The task is to find, among 12 films that contain silver, a crystal whose electron affinity is 4.1 eV within 0.1 eV. The calculations use r2SCAN in VASP. They are done one candidate at a time. The crystal structures were relaxed beforehand with PBEsol.

Previous calculations already give one property for each candidate. That property is the band gap. The table shows it.

```
candidate       crystal structure                     film  band gap (eV)
Ag2O(111)                       –   11 Å, O at the surface           0.61
Ag8SeO3(111)                    –  11 Å, Se at the surface           0.88
AgBr(11-20)              wurtzite                   17.4 Å           1.80
Li3AgHN(001)                    –  10 Å, Ag at the surface           1.42
YAgTe2(100)               P-42_1m                    3.5 Å           1.14
AgGaS2(110)                 I-42d                    4.0 Å           2.90
Li3Ag2Br5(001)                  –  14 Å, Ag at the surface           1.67
TaAgO3(11-20)                R-3c                    5.5 Å           2.59
AlAgSeS(010)                   Cc                   12.2 Å           2.14
LiZn2AgP2(110)                  –   8 Å, Ag at the surface           0.77
Li2AgCl3(010)                Immm                   13.1 Å           3.49
Na3Ag2Cl5(001)                  –  14 Å, Ag at the surface           2.27
```

We know something from earlier results. In films that contain silver, the electron affinity is mostly smaller when the band gap is larger. The search uses this.

The first candidate is Ag2O(111). Its electron affinity comes out as 4.5 eV.

The result is too high. YAgTe2(100) has a larger band gap, namely 1.14 eV. It comes out at 4.1 eV.

This is the crystal we wanted. No further candidates are needed.